From 15 crystals that contain gold, find one with a Debye temperature of 177 K, to within 4 K. Candidates are calculated singly with PET-MAD-S 1.6 in UPET 0.3.1.

The table gives the known mean atomic mass of the candidates:

| candidate | structure | mean atomic mass (u) |
|---|---|---|
| AuP2 | P2_1/c | 86 |
| CdAu4 | R-3m | 180 |
| Ag2AuPd | Pmm2 | 130 |
| AuPt | P4/mmm | 196 |
| Au3Pd | Cu3Au type | 174 |
| Au4IN | I-4m2 | 155 |
| NaAu2 | cubic Laves | 139 |
| Nb8Au | I4/mmm | 104 |
| NbAuGeC | R3m | 94 |
| Cu3AuPd2Sn6 | R3 | 109 |
| InCuAg2Au | R3m | 118 |
| NbAu3 | P4/mmm | 171 |
| CuAu3Si4 | P2/m | 96 |
| InAg9AuBi | Amm2 | 124 |
| ZnGaAuSe3 | Cm | 95 |

For crystals that contain gold, earlier results suggest that a higher mean atomic mass mostly comes with a lower Debye temperature. The candidates are picked with this in mind.

1. The search begins with NaAu2, which gives 191 K.
2. The result lies above the target, so NbAu3, whose mean atomic mass is higher at 171 u, is tried. It gives 200 K.
3. The result for NbAu3 moved away from the target, against the rule of thumb, so mean atomic mass is not all that counts. The search continues. To bring the value down, AuPt is taken next, since its mean atomic mass is higher (196 u). The result is 180 K.

The search therefore ends here, after three runs, with the crystal that reaches 177 K.